The task is to identify which of 12 crystals of space group P-62m reaches a longitudinal speed of sound of 3.438 km/s within 0.100 km/s. Calculations with PET-MAD-S 1.6 in UPET 0.3.1 treat one candidate at a time.

The mean nearest-neighbour distance of the candidates, as obtained in earlier calculations, is summarised in the following table.

\begin{tabular}{lr}
\hline
candidate & mean nearest-neighbour distance (Å) \\
\hline
Ca3Ag3As2P & 2.81 \\
Ca3Ag3SbP2 & 2.83 \\
CaZrAg2Pb2 & 2.94 \\
ScRuB & 2.41 \\
Hf3TiMo2N6 & 2.18 \\
Ta3V7C6 & 2.21 \\
TaN & 2.08 \\
Rb5CuSe3 & 2.98 \\
TaAs & 2.53 \\
YAgGe & 2.81 \\
ScIrAs & 2.60 \\
W2MoN3 & 2.18 \\
\hline
\end{tabular}

Within crystals of space group P-62m, earlier results link a larger mean nearest-neighbour distance to a smaller value of longitudinal speed of sound in most cases. The candidates are chosen accordingly. For Ta3V7C6, the first candidate, the calculation gives 6.508 km/s. This result is too high, so the next candidate has a larger mean nearest-neighbour distance: CaZrAg2Pb2, with 2.94 Å. It gives 3.374 km/s. CaZrAg2Pb2 meets the target with 3.374 km/s, after two runs.